## Which of the crystals of space group P-6m2 that contain chlorine has the wanted effective electron mass

Which of 10 crystals of space group P-6m2 that contain chlorine has an effective electron mass of 0.24 mₑ, within 0.01 mₑ? We calculate the effective electron mass one candidate at a time with PBE in GPAW. Earlier calculations give the band gap of each candidate, as the following table lists.

```json
[
  {"candidate": "Cs3Br2Cl", "band gap (eV)": 4.3},
  {"candidate": "Tl3ICl2", "band gap (eV)": 2.0},
  {"candidate": "Tl3Br2Cl", "band gap (eV)": 2.1},
  {"candidate": "Be2InN2Cl", "band gap (eV)": 0.8},
  {"candidate": "YBe2N2Cl", "band gap (eV)": 1.1},
  {"candidate": "Cs2Zn2Br3Cl3", "band gap (eV)": 3.5},
  {"candidate": "Cs3ICl2", "band gap (eV)": 3.7},
  {"candidate": "Ag3BrCl2", "band gap (eV)": 0.7},
  {"candidate": "Na3BrCl2", "band gap (eV)": 3.9},
  {"candidate": "Li3BrCl2", "band gap (eV)": 4.6}
]
```

We let earlier results guide the choice: for crystals of space group P-6m2 that contain chlorine, the effective electron mass is mostly larger where the band gap is larger.

1. The search begins with YBe2N2Cl and obtains 1.06 mₑ.
2. The result exceeds the target. Next comes Ag3BrCl2, whose band gap is smaller at 0.7 eV, and it yields 0.24 mₑ.

That matches the target 0.24 mₑ within the tolerance, and the search stops at this crystal after two runs.